The task is to find which of 9 crystals of four elements has a formation energy of -0.59 eV/atom, within 0.10 eV/atom. Single-candidate runs with MACE-MPA-0 in MACE 0.3.16 are used. Earlier calculations give the following values of the volume per atom for the candidates.

```
candidate	volume per atom (Å³)
Ca2NbRuO6 (I4/m)	12.3
LaTiRu2O6 (R3)	12.1
Sr6SnPbO2 (Fm-3m)	27.7
Y2TaNbO8 (P2)	12.7
ZrHfGe2O8 (Amm2)	10.9
Sr2NbGaO6 (P4/mmm)	13.0
AlGaIn2Sb4 (Amm2)	32.8
Ba10Al10InPb (Pmm2)	32.9
LaScSi2O7 (C2)	13.1
```

Among crystals of four elements, a larger volume per atom mostly goes with a higher formation energy, according to earlier results. The choice of the next candidate follows this trend. The first candidate is Sr2NbGaO6. Its formation energy comes out as -2.77 eV/atom. The result is too low. AlGaIn2Sb4, with a larger volume per atom of 32.8 Å³, follows and gives -0.14 eV/atom. The straight line through the two latest results reaches the target near a volume per atom of 29.4 Å³. The nearest candidate left is Sr6SnPbO2, at 27.7 Å³, which gives -1.54 eV/atom. The closest result was that of AlGaIn2Sb4, -0.14 eV/atom. By the computed values and the search rule, the wanted volume per atom lies between 27.7 Å³ and 32.8 Å³. The list of untried candidates contains none in this range, and the search ends here without a match.